### What share of S replaced by Se gives ZrS2 (CdI2 type) the lattice parameter a we are after

At what share of S replaced by Se does the lattice parameter a of ZrS2 (CdI2 type) reach 3.669 Å, to within 0.006 Å? Calculations with r2SCAN+D3(BJ) in the unnamed plane-wave code answer the question. The choice is limited, as the calculations can be carried out only at 0, 16.7, 50, 83.3 and 100 %.

The opening run is made at 83.3 % and returns 3.765 Å. That is too high, and a single run does not show which way to go, so a second is made at 100 %. It gives 3.785 Å.

The linear estimate from the two latest runs is about 3 %. Running at 0 %, the nearest possible setting, gives 3.671 Å. The result is within the tolerance, so the search finishes after three runs.